We determine the biaxial strain in the (0001) plane at which LuScO3 (P3m1) has a density of 7.653 g/cm³. The tolerance is 0.007 g/cm³. Calculations use PBEsol as implemented in VASP. Calculations are available only at 0, +0.8, +1.6 and +2.4 %.

The initial setting is +1.6 %. It yields 7.606 g/cm³. The result to date is too low. The next step follows from the fact that stretching a crystal usually lowers its density. Setting 0 % gives 7.707 g/cm³.

We draw a straight line through the last two results. It reaches the target at about +0.86 %. At +0.8 %, the nearest option, we obtain 7.656 g/cm³. It matches 7.653 g/cm³ within the tolerance. The search ends after three runs.

The full sequence of runs is summarized below.

| strain (%) | density (g/cm³) |
|---|---|
| 1.6 | 7.606 |
| 0 | 7.707 |
| 0.8 | 7.656 |